Which of 10 single layers reaches a minimum direct gap of 1.4 eV, within 0.1 eV? To answer this, the minimum direct gap is calculated with PBEsol in the unnamed plane-wave code, one candidate after another. The table below gives the mean nearest-neighbour distance of the candidates, taken from earlier calculations.

| candidate | mean nearest-neighbour distance (Å) |
|---|---|
| InSe | 2.640 |
| ZrTeSe | 2.737 |
| Ga2SeS | 2.363 |
| Pb2BrN | 2.445 |
| Ga2Sb4Te9 | 2.849 |
| ScSb3Te5Se | 2.874 |
| Al4TeSe2S | 2.429 |
| GaInTe2 | 2.677 |
| GeSnSb4Te4Se4 | 2.842 |
| In6TeSe3S2 | 2.609 |

Earlier results for single layers show that those with a larger mean nearest-neighbour distance mostly have a smaller minimum direct gap, and this trend guides the choice of candidates.

The first candidate is GeSnSb4Te4Se4, and its minimum direct gap is calculated to be 0.2 eV.

The result lies below the target, so the next candidate should have a smaller mean nearest-neighbour distance. This is Pb2BrN, whose mean nearest-neighbour distance is 2.445 Å, and it yields 1.0 eV.

Because the value is below the target, Ga2SeS is tried next, since its mean nearest-neighbour distance of 2.363 Å is smaller. It returns 2.3 eV.

A linear estimate from the two latest results gives a mean nearest-neighbour distance of about 2.420 Å for the target, and Al4TeSe2S, which at 2.429 Å comes nearest among the remaining crystals, gives 1.4 eV.

This is accordingly the crystal that the search set out to find.